The question here is which of 13 crystals of space group P4/mmm that contain oxygen has a Young's modulus of 180 GPa, within 5 GPa. The Young's modulus was calculated with SevenNet-0 in SevenNet, for one candidate at a time.

The following table lists the formation energy of each candidate, taken from earlier calculations.

| candidate | formation energy (eV/atom) |
|---|---|
| Ca3MgO4 | −2.8457 |
| NaLaSn2O6 | −2.1013 |
| KLaRu2O6 | −1.7235 |
| ZnCdSn2O4 | −0.8837 |
| Ca6GeSnO2 | −1.6324 |
| MgZrAl2O6 | −2.6601 |
| Sr3Hf2NbO9 | −3.1829 |
| Zr2SnPbO6 | −2.3549 |
| Sr2RuPbO6 | −1.6878 |
| BaCaSn2O6 | −2.1685 |
| TiPbSeO2 | −1.5963 |
| K2NbBiO6 | −1.7800 |
| ZrHfCd2O6 | −2.1785 |

Among crystals of space group P4/mmm that contain oxygen, a higher formation energy mostly goes with a lower Young's modulus, according to earlier results. This guides which candidate to try next.

A first calculation for TiPbSeO2 gives 135 GPa.

The value lies below the target. A crystal with a lower formation energy is therefore next: BaCaSn2O6, whose formation energy is −2.1685 eV/atom. It gives 186 GPa.

A straight line through the last two results puts the target at a formation energy of about −2.1012 eV/atom. Of the candidates left, NaLaSn2O6 comes nearest (−2.1013 eV/atom), and it gives 173 GPa.

After three runs, the search was stopped without a match. Read together with the selection rule, the computed values point to a formation energy between −2.1685 eV/atom and −2.1013 eV/atom, but none of the remaining candidates lies in that range. Of all results, that of BaCaSn2O6 came closest, at 186 GPa.